# Tuning the mean nearest-neighbour distance of W2MoO9 (Cmmm) by strain along [001] under uniaxial stress

For W2MoO9 (Cmmm), the question was at which strain along [001] under uniaxial stress its mean nearest-neighbour distance would equal 1.9101 Å, to within 0.0010 Å. Runs with r2SCAN in the unnamed code were made to answer it. Runs could be performed only at -1.5, 0, +1.5 and +3 %.

A first run was made at +1.5 % and gave 1.9044 Å. The result up to this point had been too low. As stretching a crystal usually moves its atoms apart, +3 % lay on the side that should correct this, and it gave 1.9102 Å. That value was close enough to 1.9101 Å, and no further runs were made. In total the search took two runs.